Target: mean nearest-neighbour distance of Si2Ge (C2/m) equal to 2.380 Å ± 0.003 Å, varying the biaxial strain in the (001) plane. Method: PET-MAD-S 1.6, run in UPET. Only the settings -3, -1.5, 0, +1.5 and +3 % can be computed.

The search begins at 0 %, where the value obtained is 2.367 Å.

The current result is too low, and stretching a crystal usually moves its atoms apart. The search therefore moves to +1.5 %. Result: 2.381 Å. The result lies within the tolerance, so the search ends here.